The aim here is to find the biaxial strain in the (0001) plane at which CaCd2P2 (P-3m1) has a mean nearest-neighbour distance of 2.740 Å, to within 0.003 Å, using PBE+D4 in CP2K 2026.2. Runs are only possible at the following settings: -1.2, 0, +1.2 and +2.4 %.

The first run, at 0 %, gives 2.695 Å. So far the value is too low. Since stretching a crystal usually moves its atoms apart, the next run moves to the side that this points to, with +2.4 %, and gives 2.738 Å. This is close enough to the target of 2.740 Å, within the tolerance, and the search ends after two runs.